## Matching a required Debye temperature within a set of crystals of space group R3m

The question is which of 11 crystals of space group R3m has a Debye temperature of 368.56 K, within 20.00 K. The Debye temperature is calculated for one candidate at a time with PET-OMat-S in UPET 0.3.1. From earlier calculations, volume per atom is available for every candidate and is given in the table below.

```
candidate,volume per atom (Å³)
Cd3Hg2SeS4,27.210
MnCo2Pd2,13.362
BaHfPCl,25.428
LuFeNiO4,12.304
TiSi4C5,11.049
ScAl2InN4,10.342
Al2In3P5,24.070
Zn5SeS4,20.869
LuYZn17,15.990
TiCoPt3Si10,15.707
SrTiNi2P2,17.365
```

Previous results on crystals of space group R3m were used as a guide. For these, a larger volume per atom has mostly been accompanied by a lower Debye temperature.

A first calculation for Zn5SeS4 yields 333.74 K. The value is too low. A candidate with a smaller volume per atom, SrTiNi2P2 at 17.365 Å³, was calculated next and yields 374.80 K. The search therefore stops here, since this is the crystal that was sought.